Finding the biaxial strain in the (11-20) plane that gives MgCdSeS (P3m1) a chosen mean nearest-neighbour distance

This section searches for the biaxial strain in the (11-20) plane that brings the mean nearest-neighbour distance of MgCdSeS (P3m1) to 2.5770 Å, to within 0.0005 Å, using PBE calculations in VASP. Calculations can be run only at the settings 0, +0.5, +1 and +1.5 %, so the answer has to be taken from among these values.

A first run is made at 0 %. It gives 2.5664 Å. It is known that stretching a crystal usually moves its atoms apart. As the value obtained so far is too low, the search moves to +0.5 %, and the result there is 2.5699 Å. Drawing a straight line through the two latest points puts the target at roughly +1.51 %. At +1.5 %, the nearest available setting, the result is 2.5770 Å. This is close enough to the target to fall within the tolerance, and the search finishes with three runs.